# Tuning the volume per atom of CuBSe2 (I-42d) by pressure

Question: at which pressure does the volume per atom of CuBSe2 (I-42d) reach 15.03 Å³, within 0.08 Å³? Calculations with PET-OMAD-S in UPET are used to answer it. Runs are available only at 0, 3, 6 and 12 GPa.

A first calculation at 0 GPa returns 16.55 Å³. Current result: too high. It is known that pressure lowers the volume per atom. That points to 3 GPa, which gives 16.07 Å³. A straight line through the last two runs reaches the target at about 9.5 GPa. The nearest available setting is 12 GPa, which gives 14.99 Å³. That is within tolerance of the target, so the search stops here.